Here we search among 13 crystals of space group P-31m for a crystal with a lattice parameter a of 7.03 Å, give or take 0.10 Å. Each candidate is calculated separately with r2SCAN+rVV10 in VASP 6.6.1. The table below gives the mean atomic mass of each candidate, a value we already know before the search begins.

| candidate | mean atomic mass (u) |
|---|---|
| NiSb2O6 | 44 |
| Mg2CdCl6 | 42 |
| TiV2S6 | 38 |
| ZrHf2Se6 | 102 |
| AlPbTe3 | 123 |
| Hf2TiS6 | 66 |
| BiI3 | 147 |
| PbSb2O6 | 61 |
| TiSn2S6 | 53 |
| NiAs2O6 | 34 |
| PbAs2O6 | 50 |
| InSiTe3 | 105 |
| GaGeTe3 | 105 |

We can let earlier results guide the search. Among crystals of space group P-31m, those with a higher mean atomic mass have mostly also shown a larger lattice parameter a.

Our first choice is NiAs2O6. Its lattice parameter a turns out to be 4.77 Å.

Since the result is too low, the next candidate should have a higher mean atomic mass. AlPbTe3, at 123 u, gives 7.42 Å.

This is too high, so we next try a crystal with a lower mean atomic mass: InSiTe3, whose mean atomic mass is 105 u. It gives 7.08 Å.

Since this result falls within the tolerance, we have found the crystal that matches 7.03 Å, after three runs.